Suppose we need the mean nearest-neighbour distance of NbVO4 (Cmmm) to be 1.9807 Å, within 0.0010 Å. We find the biaxial strain in the (001) plane that achieves this by calculating with PBEsol in VASP 6.6.1 at one setting after another. Runs were not possible at arbitrary settings. We could use 0, +1.2, +2.4 and +3.6 % and no others.

The first run, at +2.4 %, gives 1.9884 Å. The result so far is too high. Since stretching a crystal usually moves its atoms apart, the next setting should lie on the side that corrects this, so we ran +1.2 %, which gave 1.9804 Å.

This meets the target within the tolerance, and the search stops here. All together, two runs were made. If we interpolate between the runs, the setting for exactly 1.9807 Å comes out at about +1.24 %.